Selection of a crystal with a target formation energy from crystals that contain hafnium

Which of 12 crystals that contain hafnium has a formation energy of -0.8174 eV/atom, within 0.1000 eV/atom? The candidates are calculated one by one with LDA in VASP.

The table below lists the candidates together with their mean atomic masses, which are already known.

| candidate | mean atomic mass (u) |
|---|---|
| ZrHfO4 (P-4m2) | 55.62 |
| Sr2ZrHfO6 (P4/mmm) | 54.09 |
| Hf3Ag3Sn2 (P4mm) | 137.06 |
| Zr2HfTiO8 (Pmm2) | 44.73 |
| HfNiGe (P6_3mc) | 103.27 |
| Zr2HfSe6 (Immm) | 92.75 |
| HfTiSi2 (P2_1/m) | 70.63 |
| CaHf2O5 (Cmcm) | 59.63 |
| HfNbGe2O8 (I-4m2) | 45.39 |
| HfTiFe2O6 (R3) | 43.40 |
| Zr2Hf2TiN5 (I4mm) | 65.73 |
| HfN (rock salt) | 96.25 |

The choice is guided by earlier results for crystals that contain hafnium, in which those with a higher mean atomic mass mostly also have a higher formation energy.

The first crystal calculated is Zr2HfTiO8, with the result -3.7450 eV/atom.

The result lies below the target. Moving to a higher mean atomic mass, the next candidate is HfNiGe, at 103.27 u, and it gives -0.8236 eV/atom.

The result matches the target of -0.8174 eV/atom, so this is the crystal that was looked for.